**Matching a wanted band gap within crystals that contain nitrogen**

Among 9 crystals that contain nitrogen, I looked for one with a band gap of 1.4 eV, within 0.1 eV. I calculated the band gap with PBEsol in GPAW, one candidate at a time. The structures used here had already been relaxed with r2SCAN.

I already had the mean atomic mass of each candidate. The list follows.

```
candidate	structure	mean atomic mass (u)
CdCN2	R-3m	38.1
In3BN4	Pm	51.4
GaBPN	Pmn2_1	31.4
Cd2Ge2Br3N3	R3	65.2
Zr6CN3	R3	60.1
AlGa4InN6	P3	42.1
YSc2In2N5	I4mm	47.8
TaNbCN	P4/mmm	75.0
GeN2	Pa-3	33.5
```

Among crystals that contain nitrogen, the earlier calculations mostly pair a higher mean atomic mass with a smaller band gap. I applied this rule only to crystals that contain nitrogen when choosing the next candidate.

For the first candidate, YSc2In2N5, I obtained 0.6 eV. The result was below the target, so the next run was CdCN2, with its lower mean atomic mass of 38.1 u. It gave 2.3 eV. From a linear estimate through the last two results, the target lies near a mean atomic mass of 43.2 u. The closest remaining candidate is AlGa4InN6, at 42.1 u. It gave 1.8 eV. After three runs, I stopped the search without a match. Judging from the results so far and the rule that guided the search, the wanted crystal should have a mean atomic mass between 42.1 u and 47.8 u, but none of the untried candidates lies in that range. The closest result was that of AlGa4InN6, at 1.8 eV.